**Screening nitrogen-doped crystals for a target maximum gap near the Fermi level**

Out of 12 nitrogen-doped crystals, the goal is one with a maximum gap near the Fermi level of 1.02 eV, within 0.08 eV. Candidates are calculated one after another with r2SCAN in VASP. From earlier calculations we already know the change in volume per atom of each candidate:

| candidate | crystal structure | defect | change in volume (%) |
|---|---|---|---|
| Cs2Al2As2O7 | Imm2 | N-doped, cell of 26 atoms | 1.35 |
| PtS | P4_2/mmc | N-doped, cell of 32 atoms | −2.46 |
| SiGe3O8 | Cmmm | N-doped, cell of 24 atoms | 0.98 |
| BaSrO2 | P-6m2 | N-doped, cell of 36 atoms | 0.76 |
| HfSi4C5 | I-4 | N-doped, cell of 40 atoms | −0.58 |
| LiGaO2 | R-3m | N-doped, cell of 28 atoms | 0.87 |
| AlInCu2O4 | P2/m | N-doped, cell of 32 atoms | 0.40 |
| Al4As3P | Amm2 | N-doped, cell of 32 atoms | −3.94 |
| Zr3TiO8 | I-42m | N-doped, cell of 24 atoms | 1.44 |
| ScBiSO2 | P-6m2 | N-doped, cell of 30 atoms | 0.70 |
| Li3ClO | Pm-3m | N-doped, cell of 40 atoms | 1.83 |
| ZrSe2 | P2_1/c | N-doped, cell of 24 atoms | −1.85 |

Earlier results for nitrogen-doped crystals show that those with a larger change in volume per atom mostly have a larger maximum gap near the Fermi level. That is a useful guide when choosing the next candidate.

I started with N-doped SiGe3O8, which gives 1.80 eV.

That is too high, so the next candidate should have a smaller change in volume per atom: N-doped HfSi4C5, with −0.58 %. It gives 2.00 eV.

With N-doped HfSi4C5 the value went the wrong way, which shows that the change in volume per atom is not the only factor. To bring the value down, the next candidate needs a smaller change in volume per atom. That is N-doped PtS, with −2.46 %, which gives 0.66 eV.

Fitting a straight line to the last two results gives a change in volume per atom of about −1.95 %. The remaining candidate closest to that is N-doped ZrSe2 (−1.85 %), and it comes out at 0.97 eV.

So this crystal is the one, found after four runs.